This search goes through 10 films with (001) faces to find one whose minimum direct gap is 0.4 eV, within 0.1 eV. Candidates are run one at a time with PBEsol in CP2K 2026.2. The table below lists the mean nearest-neighbour distance of every candidate, as known from earlier calculations.

```
candidate      crystal structure                     film  mean nearest-neighbour distance (Å)
PbTe(001)              rock salt                    6.6 Å                                 3.03
PbS(001)               rock salt                   18.0 Å                                 2.83
RuTe2(001)                  Pa-3                    9.6 Å                                 2.60
MgF2(001)                 rutile                   10.7 Å                                 1.96
Sr3Cd2S5(001)                  –  15 Å, Cd at the surface                                 2.80
Cu4Ag2S3(001)                  –   8 Å, Ag at the surface                                 2.30
TaAlO4(001)                 P2/c                    4.9 Å                                 1.83
CdPbF4(001)                    –   8 Å, Cd at the surface                                 2.29
Ba2SnO4(001)                   –  13 Å, Ba at the surface                                 2.27
Li2Cu4S3(001)                  –   8 Å, Li at the surface                                 2.33
```

The search is guided by a trend seen in earlier results for films with (001) faces. Those with a larger mean nearest-neighbour distance mostly have a smaller minimum direct gap.

The first candidate is TaAlO4(001), and its minimum direct gap comes out as 2.8 eV.

Too high, so we choose a larger mean nearest-neighbour distance. The next candidate is Li2Cu4S3(001) (2.33 Å), which gives 0.3 eV.

This is the crystal the search was looking for.